# Search of crystals that contain gold for a wanted mean nearest-neighbour distance

The question was which of 12 crystals that contain gold has a mean nearest-neighbour distance of 3.076 Å, within 0.010 Å. The mean nearest-neighbour distance was calculated with PBE in VASP, for one candidate at a time.

For each candidate, the mean atomic mass, which was known beforehand, is given in the following table.

```
candidate  structure  mean atomic mass (u)
Ag3Au           Cmmm                130.15
SrAu2As2      P4/nmm                126.28
MgZnNiAu      P4/mmm                 86.34
Fe2Ni3Au3      P-4m2                109.83
YMgInAu        F-43m                106.25
Na3AuCl4      I4/mmm                 50.97
Zr2Au         I4/mmm                126.47
In2Au3Sn2       C2/m                151.14
ZnAg2Au         Pmm2                119.52
Li2Au3Sn        C2/m                120.58
LiAuO         I4/mmm                 73.30
NaAuCl2       P4/mmm                 72.72
```

In the search, use was made of earlier results for crystals that contain gold, which show that a larger mean nearest-neighbour distance is mostly found together with a higher mean atomic mass.

For NaAuCl2, the first candidate, the mean nearest-neighbour distance came out as 2.765 Å. Too low, so the search moved to a higher mean atomic mass, choosing YMgInAu at 106.25 u. It gave 3.077 Å. With this value the target of 3.076 Å is reached within the tolerance, and this crystal was taken as the answer after two runs.